Here we search 10 crystals of space group I4/m that contain oxygen for one with a lattice parameter c of 8.086 Å, accepting a deviation of 0.020 Å. The calculations, made one candidate at a time, use SevenNet-l3i5+D3(BJ) in SevenNet. To guide the search we use the mean atomic mass, which is known for each candidate and shown in the following table.

| candidate | mean atomic mass (u) |
|---|---|
| Ba2ZrHfO6 | 64.04 |
| Sr2HfTiO6 | 49.76 |
| Ca2TiSnO6 | 34.27 |
| Sr2TaGaO6 | 52.19 |
| Sr2TiSnO6 | 43.78 |
| Ca2TaGaO6 | 42.68 |
| Sr2TiPbO6 | 52.63 |
| Sr2ZrSnO6 | 48.12 |
| Sr2ZrHfO6 | 54.09 |
| Sr2ZrTiO6 | 41.03 |

For crystals of space group I4/m that contain oxygen, earlier results suggest a simple rule: where the mean atomic mass is higher, the lattice parameter c is mostly larger as well. We let this rule guide the search.

The first candidate is Ba2ZrHfO6, with a calculated lattice parameter c of 8.413 Å. Because this is too high, the next run is for Sr2HfTiO6, a crystal with a lower mean atomic mass (49.76 u). It yields 8.086 Å. With this result we have found the crystal we were looking for, and no further candidates need to be examined.